Determination of the biaxial strain in the (010) plane at which CaZn2Cu3 (Cmmm) attains a prescribed volume per atom

Calculations with PET-MAD-S 1.6, performed with UPET, are used to establish at which biaxial strain in the (010) plane the volume per atom of CaZn2Cu3 (Cmmm) comes to 15.25 Å³ within 0.02 Å³. The settings open to calculation are restricted to -3, -2, -1 and 0 %.

The search is begun at 0 %, where 15.55 Å³ is obtained.

Because the current result is too high and stretching a crystal usually gives it more volume, the search proceeds to -2 %. The value found there is 15.25 Å³. Since this falls within the tolerance, the search is complete, two runs having been made.